## Pressure needed for a chosen lattice parameter c in SnC (P6_3mc)

This search finds the pressure for which the lattice parameter c of SnC (P6_3mc) equals 17.0003 Å within 0.0200 Å. Calculations: PBEsol, VASP 6.6.1. The available settings are 0, 3, 6 and 12 GPa. No other settings can be run.

The first run, at 0 GPa, gives 17.4406 Å. So far the result is too high. We know that pressure usually shortens the lattice parameters. This points to 3 GPa, which gives 17.3182 Å. The linear estimate is about 10.8 GPa. We use 12 GPa, the nearest setting, and obtain 17.0109 Å. The target is met at 12 GPa, with 17.0109 Å, after three runs.